Search among crystals of space group I-4m2 for a wanted elastic constant C44

Calculations with PET-OMat-S in UPET were run one candidate at a time to find which of 11 crystals of space group I-4m2 had an elastic constant C44 of 20.9 GPa, within 3.0 GPa.

The table below gives the mean nearest-neighbour distance for each candidate, taken from calculations made earlier.

```
candidate,mean nearest-neighbour distance (Å)
CaCoNiGe2,2.513
Si5Sn,2.421
ZrCoNiSi2,2.388
Cd5TeSe4,2.711
CeFeCoP2,2.375
Al3AsP2,2.406
AlIn2AsP2,2.512
Ge3SnPb2,2.746
TiCoNiSi2,2.354
HfCoNiSi2,2.380
Ge5Sn2Pb3,2.739
```

Previous results for crystals of space group I-4m2 pointed to a lower elastic constant C44 in those with a larger mean nearest-neighbour distance, and this served as the guide for the search.

Al3AsP2 was taken first, and its elastic constant C44 came out at 56.3 GPa. The result was above the target, and we moved to a larger mean nearest-neighbour distance with Cd5TeSe4 (2.711 Å), which gave 21.2 GPa. That result matched 20.9 GPa within the tolerance, so the search stopped after two runs.